### Finding the pressure that gives K (bcc) a chosen lattice parameter a

At what pressure does the lattice parameter a of K (bcc) reach 4.7756 Å, within 0.0400 Å? We answer this with calculations using PET-MAD-S 1.6 in UPET 0.3.1. Only the following settings are available for runs: 0, 1, 2, 3 and 4 GPa.

A first calculation at 0 GPa yields 5.3227 Å. Here pressure usually shortens the lattice parameters. With the value so far too high, that places the next run at 2 GPa, and the result there is 4.7535 Å. The value falls within the tolerance, so no further runs are needed. In all, the search took two runs. For the exact value of 4.7756 Å, interpolation between the runs gives a setting of about 1.92 GPa.